We have 8 crystals that contain gallium and want one whose longitudinal speed of sound is 3.16 km/s, give or take 0.10 km/s. We calculate the longitudinal speed of sound for one candidate after another with LDA in Quantum ESPRESSO 7.5. Earlier calculations tell us the mean nearest-neighbour distance of all the candidates. Let us write them down.

| candidate | structure | mean nearest-neighbour distance (Å) |
|---|---|---|
| GaInO3 | P6_3/mmc | 1.9711 |
| GaP | zinc blende | 2.3325 |
| YScGaInN4 | P2/m | 2.2536 |
| Ba2ScGaO4F2 | I4/mmm | 2.1468 |
| GaSb | zinc blende | 2.6166 |
| AlGa2SbP2 | P3m1 | 2.3830 |
| AlGaHgS4 | I-4 | 2.2923 |
| GaInCdTe4 | I-4 | 2.6634 |

We lean on a trend from earlier results. In crystals that contain gallium, the ones with a larger mean nearest-neighbour distance mostly show a lower longitudinal speed of sound, and that tells us where to look. Our first calculation, for YScGaInN4, gives a longitudinal speed of sound of 6.82 km/s. That is too high, so we pick a crystal with a larger mean nearest-neighbour distance: GaInCdTe4, at 2.6634 Å, which gives 3.14 km/s. That matches what we want, so this crystal is our answer.